# Finding the pressure that gives ZnTe (wurtzite) the wanted mean nearest-neighbour distance

We want to find the pressure at which ZnTe (wurtzite) has a mean nearest-neighbour distance of 2.5974 Å, within 0.0040 Å. The runs are done with WC in SIESTA 5.4.2. Keep in mind that calculations are available only at 0, 2, 4 and 6 GPa, so the answer has to be one of these settings.

At 0 GPa, the first calculation yields 2.6261 Å. So far the result is too high. Recall that pressure usually brings the atoms closer together. Following that, we try 2 GPa next and obtain 2.5976 Å. The answer is 2 GPa: the result there, 2.5976 Å, meets the target. In total, two runs were needed.